The question is at which pressure the mean nearest-neighbour distance of Li2S (antifluorite) reaches 2.363 Å. A tolerance of 0.007 Å is allowed. Calculations with r2SCAN+D3(BJ) in GPAW answer it. The available settings are 0, 3, 6 and 12 GPa. No others can be used.

At 0 GPa, the first run yields 2.449 Å. The value so far is too high. We know that pressure usually brings the atoms closer together. The next setting is therefore 3 GPa. It gives 2.400 Å. Draw a straight line through the last two points. It meets the target near 5.3 GPa. At 6 GPa, the closest setting, we get 2.361 Å. That lies within the tolerance. The search took three runs.

The next table gives each run from this solution in sequence.

| pressure (GPa) | mean nearest-neighbour distance (Å) |
|---|---|
| 0 | 2.449 |
| 3 | 2.400 |
| 6 | 2.361 |